Using G0W0@PBE in VASP 6.6.1, we search for the biaxial strain in the (110) plane at which the band gap of SiO2 (rutile) equals 7.0 eV, give or take 0.1 eV. The crystal structures had been relaxed beforehand with a different method, PBEsol. Since calculations could be done at 0, +1.5, +3 and +4.5 % only, the question must be answered among these values.

The first run, at 0 %, gives 8.2 eV.

The first run used a setting at the end of the available range, and its result was too high. Only settings on one side therefore remain, and the next to try is +1.5 %, which gives 7.6 eV.

Drawing a straight line through the last two results, we expect the target near +3.0 %. We therefore run at +3 %, the closest available setting, and obtain 7.0 eV.

This is within the tolerance, so the search ends here.